I searched 11 crystals that contain platinum for a volume per atom of 14.417 Å³, allowing 0.100 Å³. The calculations were made with PET-OMat-S in UPET, one candidate after another. Each candidate's mean atomic mass, known in advance, is given below:

| candidate | structure | mean atomic mass (u) |
|---|---|---|
| Ni5Pt2IrSi8 | Pm | 68.8 |
| CoPt5Si5Ge | Pm | 103.9 |
| Li2Pd7Pt7 | C2 | 132.8 |
| Pt2Si | I4/mmm | 139.4 |
| Al8Pt3Ru5 | Pm-3m | 81.7 |
| NbPt2Mo5 | P-4m2 | 120.4 |
| AgPt | R-3m | 151.5 |
| NiPt2IrSi4 | Pm | 94.2 |
| Ni3PtGe4 | R3 | 82.7 |
| Pt2Ge | I4/mmm | 154.3 |
| Zn3Ga2Pt3 | Pmm2 | 115.1 |

Earlier results for crystals that contain platinum show that those with a higher mean atomic mass mostly have a larger volume per atom. I used this to guide the choice of candidates. For Ni3PtGe4, the first candidate, the result was 14.082 Å³. Since this falls short of the target, I turned to a crystal with a higher mean atomic mass, namely NiPt2IrSi4 (94.2 u), and obtained 14.382 Å³. This is the crystal sought. The search took two runs in total.